The task is to find the share of Rh replaced by Pt at which the density of Rh (fcc) reaches 18.24 g/cm³, within 0.40 g/cm³, using PET-OMAD-S calculations in UPET 0.3.1. Runs are possible at 0, 37.5, 62.5, 75 and 100 % only, so the answer has to be one of these settings.

Starting at 37.5 %, the calculation gives 16.29 g/cm³. This is too low, and one run does not show which way to go, so a second run is made at 75 %. It gives 19.55 g/cm³.

Drawing a straight line through the last two results puts the target at about 60 %. Of the available settings, 62.5 % is nearest, and it gives 18.51 g/cm³. That result lies close enough to 18.24 g/cm³, so no further run is needed.